Question: at which biaxial strain in the (001) plane does the minimum direct gap of W4SeS7 (Pm) reach 1.18 eV, within 0.01 eV? Calculations with PBE+D3(BJ) in GPAW answer it. Runs are possible only at -2.4, -1.6, -0.8 and 0 %.

At 0 %, the first result is 1.36 eV.

The first run sits at an end of the available range, and its value is too high. This leaves settings on one side only. The next run uses -1.6 % and gives 1.24 eV.

A linear estimate places the target at about -2.40 %. Since -2.4 % is the nearest available setting, the next run uses it and gives 1.18 eV.

That is within the tolerance. The search ends after three runs.